At what isotropic strain does MgSe (rock salt) have a volume per atom of 17.93 Å³, to within 0.30 Å³? I find out with calculations in the unnamed code, using r2SCAN. The available settings are limited to -4.33, -1.32, 0 and +5.85 %. No other settings can be run.

The run at 0 % comes first and gives 20.50 Å³. Because a stretched lattice has more volume per atom, a value that is too high tells me which side to search. I choose −1.32 % and obtain 19.69 Å³. The linear estimate through the last two points is −4.2 %. Taking the nearest available setting, −4.33 %, I obtain 17.95 Å³. This result lies close enough to 17.93 Å³, and the search ends after three runs.